### Determination of the biaxial strain in the (001) plane that gives AlRu (CsCl type) a prescribed mean nearest-neighbour distance

The mean nearest-neighbour distance of AlRu (CsCl type) depends on the biaxial strain in the (001) plane. The setting at which it reaches 2.6009 Å, within 0.0010 Å, is located here by calculations with PBEsol in VASP 6.6.1. It should be understood that results can be obtained solely at 0, +0.8, +1.6 and +2.4 %.

The search begins at 0 %, where the value obtained is 2.5777 Å. The next run uses +1.6 % and gives 2.5924 Å. This setting was chosen because the value so far was too low, and stretching a crystal usually moves its atoms apart.

A straight line through the last two runs reaches the target at about +2.53 %. The nearest available setting is +2.4 %, which gives 2.6006 Å. The deviation from the target is within the tolerance, and the search ends here.